### Dependence of the mean nearest-neighbour distance of CoWP (Pnma) on strain along [010] under uniaxial stress

The question addressed was at what strain along [010] under uniaxial stress the mean nearest-neighbour distance of CoWP (Pnma) would be 2.2436 Å, with a tolerance of 0.0008 Å. It was answered by a series of PW91 calculations in SIESTA 5.4.2. Runs were possible only at the following settings: 0, +1, +2 and +3 %.

The search began at 0 %, where the result was 2.2603 Å. Because the opening run sat at an extreme of the range and its result exceeded the target, the search continued from the one side left open. Setting +1 % was tried next and yielded 2.2544 Å.

Drawing a straight line through the two most recent results gave an estimate of about +2.8 %. At +3 %, the nearest setting available, the value was 2.2436 Å. This met the target of 2.2436 Å within the tolerance, and no further runs were made.